Matching a wanted Debye temperature with one of the crystals of space group Imm2

We look for a Debye temperature of 128 K, within 20 K, among 12 crystals of space group Imm2, calculating one candidate at a time with PET-MAD-S 1.6 in UPET. We already have the mean atomic mass for all of them, as listed below.

| candidate | mean atomic mass (u) |
|---|---|
| In5SbP4 | 81.98 |
| Al2GaSb2As | 73.69 |
| AlGa4P5 | 46.07 |
| HfNbW2Mo2 | 138.50 |
| AlWMo2 | 100.68 |
| Hg3Te2Se | 155.99 |
| Zn3Cd4Te7 | 109.93 |
| Zr3HfNbC3N2 | 60.91 |
| Si4GeC5 | 24.50 |
| Al2Ga3As3N2 | 51.59 |
| TaNb5P6 | 69.28 |
| Al3AsPN | 33.47 |

Earlier results for crystals of space group Imm2 show that those with a higher mean atomic mass mostly have a lower Debye temperature. We use this to guide the choice.

Candidate one is Al3AsPN, and its Debye temperature is 552 K. To come down, we choose Zn3Cd4Te7, whose mean atomic mass is higher, at 109.93 u. Its result is 181 K. That is too high, so the next crystal should have a higher mean atomic mass: HfNbW2Mo2, with 138.50 u. It gives 314 K. Against the rule of thumb, HfNbW2Mo2 took us away from the target. The mean atomic mass alone does not decide the result, so the search goes on. Since the value is too high, the next candidate has a higher mean atomic mass: Hg3Te2Se with 155.99 u, giving 128 K. This crystal meets the target within the tolerance, and the search ends after four runs.